### Picking one of the crystals that contain tungsten by its c-axis phonon-limited resistivity at 300 K

Question: which of 11 crystals that contain tungsten reaches a c-axis phonon-limited resistivity at 300 K of 5.00 μΩ cm, within 0.60 μΩ cm? Candidates are taken one by one and calculated with PBEsol in the unnamed plane-wave code.

Here are the Drude plasma energies of all candidates, taken from earlier calculations.

```
candidate        Drude plasma energy (eV)
AlWC2 (P-6m2)                       6.062
W3Mo2 (R-3m)                        7.929
TiCuW (P4/nmm)                      4.535
VWN2 (P-6m2)                        5.417
WSiGe (I4mm)                        2.799
W4Mo (R-3m)                         7.767
V2W (I4/mmm)                        7.291
TaWMoP3 (P-6)                       3.692
NbW2CN2 (P3m1)                      4.345
TaW2Mo (P4/mmm)                     6.997
TaWMoAs3 (R3)                       4.475
```

Earlier results for crystals that contain tungsten show that those with a higher Drude plasma energy mostly have a lower c-axis phonon-limited resistivity at 300 K. This guides the choice of the next candidate.

First calculated: WSiGe, giving 11.13 μΩ cm. Too high, so a higher Drude plasma energy is wanted next. NbW2CN2, with 4.345 eV, gives 28.09 μΩ cm. For NbW2CN2 the value went the wrong way. This shows that Drude plasma energy is only a rough guide, and the search continues. Since the value lies above the target, we take W3Mo2, whose Drude plasma energy is higher at 7.929 eV. Its result is 5.34 μΩ cm. This crystal is the one that was looked for, so the search stops here.